SrTiO3 (cubic perovskite): setting the strain normal to the plane by biaxial strain in the (001) plane

The aim is to find the biaxial strain in the (001) plane at which the strain normal to the plane of SrTiO3 (cubic perovskite) reaches −0.833 %, to within 0.200 %. Calculations with rigid-ion Morse in LAMMPS are used for this. Only the following settings can be calculated: -1.6, -0.8, +0.8 and +1.6 %.

First run: 0.814 % at −0.8 %. Because a crystal that is stretched in a plane usually gets thinner across it, a value that is too high points towards +1.6 %. That setting yields −1.491 %. A straight line through the last two runs reaches the target at about +0.91 %. The nearest available setting is +0.8 %, which gives −0.768 %. That meets the target of −0.833 % within the tolerance, and the search stops after three runs.